## Search among crystals that contain sodium for a specified density

For a set of 12 crystals that contain sodium, a candidate with a density of 3.168 g/cm³, within 0.100 g/cm³, was sought. The calculations were performed with GPAW and PBE, one candidate at a time. The table below summarizes the mean atomic mass of the candidates, which was known prior to the search.

```
candidate                  mean atomic mass (u)
Na4PtRuSb4 (C2/m)                         87.52
NaLiNbVS6 (R3)                            36.61
NaBr (rock salt)                          51.45
Na2YAuBr6 (Fm-3m)                         81.13
NaIO4 (F-43m)                             35.65
NaW7 (P-4m2)                             163.73
Na2LaLuS4 (C2/m)                          61.01
NaLiC2 (Imm2)                             13.49
NaMnSb (P4/nmm)                           66.56
Na2Te (antifluorite)                      57.86
NaMoS3 (cubic perovskite)                 43.02
Ba2NaLiAs2 (P-62m)                        75.74
```

Among crystals that contain sodium, a higher mean atomic mass has been found in earlier results to go mostly with a higher density, and the selection was guided accordingly. The first candidate was Ba2NaLiAs2, for which a density of 4.268 g/cm³ was obtained. As the value was too high, NaMnSb was taken next because of its lower mean atomic mass of 66.56 u. A value of 4.574 g/cm³ was obtained. With NaMnSb, the result departed from the target despite the rule of thumb, so the mean atomic mass is evidently not decisive on its own. The search was then continued. Since the value exceeded the target, NaBr, with a lower mean atomic mass of 51.45 u, was calculated next, yielding 3.110 g/cm³. Agreement within the tolerance was thereby obtained, and the search among the crystals was ended after three runs.